Among 11 films with (100) faces that contain tin, we look for one whose surface energy comes to 0.4 J/m², allowing 0.1 J/m² either way. We calculate the surface energy with r2SCAN in VASP, one crystal at a time.

Earlier calculations give us the mean nearest-neighbour distance of every candidate. These values are collected in the following table.

\begin{tabular}{lrrr}
\hline
candidate & crystal structure & film & mean nearest-neighbour distance (Å) \\
\hline
SnPb2Te2Se(100) & Imm2 & 8.9 Å & 2.9072 \\
Mg2Cu2SnSb(100) & Pmn2\_1 & 6.5 Å & 2.6067 \\
Sr2TiSnO6(100) & P4/mbm & 8.5 Å & 2.0390 \\
BaAu2Sn2(100) & P4/nmm & 9.5 Å & 2.8966 \\
Sn3TeSe2(100) & Immm & 4.4 Å & 2.7913 \\
NiAg2Sn(100) & P4/nmm & 6.3 Å & 2.6513 \\
GeSn(100) & C2/m & 5.4 Å & 2.6599 \\
Sn4PbSe5(100) & I4/mmm & 8.5 Å & 2.7850 \\
PdSn(100) & Pnma & 6.1 Å & 2.6529 \\
SnO2(100) & rutile & 12.1 Å & 2.0385 \\
Si2GeSnC2(100) & I-4m2 & 5.2 Å & 2.0142 \\
\hline
\end{tabular}

Earlier calculations on films with (100) faces that contain tin show a trend that guides our choice: crystals of this kind with a larger mean nearest-neighbour distance mostly have a lower surface energy.

To begin, we calculate SnO2(100) and obtain a surface energy of 1.5 J/m².

To bring the value down, a crystal with a larger mean nearest-neighbour distance is needed. Sn3TeSe2(100), with a mean nearest-neighbour distance of 2.7913 Å, gives 0.1 J/m².

A linear estimate from the last two results suggests a mean nearest-neighbour distance of about 2.6300 Å. Among the crystals still left, NiAg2Sn(100) is nearest, at 2.6513 Å. Its result is 1.0 J/m².

A straight line through the last two results puts the target at a mean nearest-neighbour distance of about 2.7446 Å. Of the candidates left, Sn4PbSe5(100) comes nearest, with 2.7850 Å, and it gives 0.2 J/m².

From a straight line through the two most recent results, we aim for a mean nearest-neighbour distance of about 2.7516 Å. The nearest candidate left is GeSn(100), at 2.6599 Å, and the calculation gives 0.4 J/m².

That is within the tolerance, which means we have found the crystal we wanted.